Problem: find the pressure for which the band gap of AlCuI3Br (Cm) is 0.56 eV, within 0.01 eV. Method: calculations with PBE+D3(BJ), carried out in GPAW. Runs are possible at 0, 0.5, 1 and 1.5 GPa and at no other setting.

At 0 GPa, the first calculation gives 0.60 eV.

Next comes 1 GPa, which gives 0.52 eV. It is chosen because the first run, made at the extreme setting, gave a value that was too high, so only settings on the opposite side are left to try.

From a straight line through the two latest points, the target should be near 0.50 GPa. At 0.5 GPa, the nearest possible setting, we get 0.56 eV.

This is within the tolerance of the target, so the search ends here.